## Searching bromine-doped crystals for a target substitution energy

This search goes through 9 bromine-doped crystals one at a time, calculating the substitution energy with r2SCAN in the unnamed code, until one reaches 1.283 eV within 0.200 eV. For each candidate, the distance to the site's neighbours from earlier calculations is as follows:

\begin{tabular}{lrrr}
\hline
candidate & crystal structure & defect & mean distance to neighbours (Å) \\
\hline
ZnS & R3m & Br-doped, cell of 30 atoms & 2.654 \\
SrTiO3 & cubic perovskite & Br-doped, cell of 40 atoms & 2.332 \\
Lu2TaNbO8 & P2 & Br-doped, cell of 24 atoms & 2.566 \\
Hg2SeS & P3m1 & Br-doped, cell of 32 atoms & 2.991 \\
Y2TaNbO8 & C2 & Br-doped, cell of 24 atoms & 2.564 \\
CdAg2SnSe2S2 & Fmm2 & Br-doped, cell of 32 atoms & 2.905 \\
Bi3SbTe3Se3 & – & Br-doped, sheet, cell of 20 atoms & 3.085 \\
Ni3Se4 & C2/m & Br-doped, cell of 28 atoms & 2.582 \\
Zn2Cd2SeS3 & P3m1 & Br-doped, cell of 32 atoms & 2.778 \\
\hline
\end{tabular}

Going by earlier results for bromine-doped crystals, candidates with a larger distance to the site's neighbours should mostly have a lower substitution energy, so the choice is made on that basis. We began with Br-doped CdAg2SnSe2S2, which gives 0.329 eV. Too low. A smaller distance to the site's neighbours should help, so Br-doped Zn2Cd2SeS3 (2.778 Å) comes next, giving 1.404 eV. That identifies the crystal sought, and no further candidates are needed.